We search 12 crystals that contain silver for a Debye temperature of 136.9 K, within 8.0 K, calculating one candidate at a time with PET-MAD-S 1.6 in UPET.

For reference, the table lists the volume per atom of each candidate, taken from earlier calculations.

| candidate | volume per atom (Å³) |
|---|---|
| BeAg2SnS4 (I-4) | 21.256 |
| LiAlAg2 (Heusler) | 15.566 |
| AlAgMo2O8 (P2/c) | 11.385 |
| Ag4PbP10 (R3m) | 21.403 |
| Ag3Pt (I4/mmm) | 16.691 |
| CuAg3Hg2Sn2Te8 (C2) | 33.109 |
| TlAgSe2 (I-42d) | 29.053 |
| AlCuAgIr (P3m1) | 14.437 |
| Cs2AgAsCl6 (Fm-3m) | 28.417 |
| NaSc2AgSe4 (P4/mmm) | 21.535 |
| Cu3Ag2PdSn2 (Pm) | 15.939 |
| Ca3Ag3As2P (P-62m) | 20.878 |

Within crystals that contain silver, those with a larger volume per atom have in earlier results mostly shown a lower Debye temperature, so the volume per atom serves as a guide when choosing among the candidates.

For the first candidate, Cs2AgAsCl6, the calculation gives 204.2 K. That is too high, so the next candidate should have a larger volume per atom: CuAg3Hg2Sn2Te8, with 33.109 Å³, which gives 144.1 K. This is the crystal we were looking for, so the search ends here after two runs.